**Finding the share of Sr replaced by Ca that gives SrSe (rock salt) a target band gap**

For SrSe (rock salt), the share of Sr replaced by Ca is varied until the band gap reaches 2.61 eV within 0.01 eV. Each run is an r2SCAN calculation in VASP. The data set covers 0, 25, 75 and 100 % and no intermediate settings.

The first run, at 75 %, gives 2.55 eV. One run cannot show the direction, and this one came out too low. The next run, at 100 %, gives 2.53 eV. The last step went the wrong way, so the next run is on the other side, at 25 %. It gives 2.62 eV. Since this lies within the tolerance of the target, no further runs are needed. By interpolation, the setting for exactly 2.61 eV is about 32.1 %.